The question is at which pressure the lattice parameter a of BN (zinc blende) reaches 3.6050 Å, within 0.0007 Å. It is answered by calculations with r2SCAN in the unnamed code. At settings other than 0, 1.5, 3 and 4.5 GPa, no runs could be done.

The first run, at 0 GPa, gives 3.6097 Å. The current result is too high, and pressure usually shortens the lattice parameters. This fixes the side on which the next setting is chosen. At 1.5 GPa the calculation gives 3.6052 Å. Since this value satisfies the tolerance, the search terminates after two runs.